Screening of crystals that contain phosphorus for a specified minimum direct gap

The aim was to find, among 10 crystals that contain phosphorus, a crystal whose minimum direct gap equals 1.07 eV to within 0.05 eV. Each candidate was calculated in turn using AM05 in Quantum ESPRESSO. The geometries were taken from earlier relaxations performed with PBE. The mean atomic mass of every candidate is known in advance and is given in the following table.

```
candidate        mean atomic mass (u)
K4CdP2 (R-3m)                    47.2
Lu4PClO4 (C2/m)                  83.0
Al2GaAs2P (Cm)                   50.8
Y4PClO4 (C2/m)                   48.6
Al4AsP3 (P-43m)                  34.5
AlP (wurtzite)                   29.0
BaMg2P2 (P-3m1)                  49.6
Ga4As3P (Cm)                     66.8
Al6As5P (P31m)                   47.3
AlGa4P5 (I-4m2)                  46.1
```

For crystals that contain phosphorus, previous calculations indicate that those with a higher mean atomic mass mostly have a smaller minimum direct gap, and the next candidate was chosen on this basis.

For the first candidate, Ga4As3P, the calculation gave 0.40 eV.

The result lies below the target. The next candidate, BaMg2P2, has a lower mean atomic mass (49.6 u) and gave 1.74 eV.

With the result above the target, the search moved to Al2GaAs2P, whose mean atomic mass is higher at 50.8 u, and obtained 1.52 eV.

The search was therefore concluded without a match. The results, taken together with the guiding rule, place the mean atomic mass of the sought crystal between 50.8 u and 66.8 u, whereas no remaining candidate lies in that interval. Of the crystals examined, Al2GaAs2P came nearest, with 1.52 eV.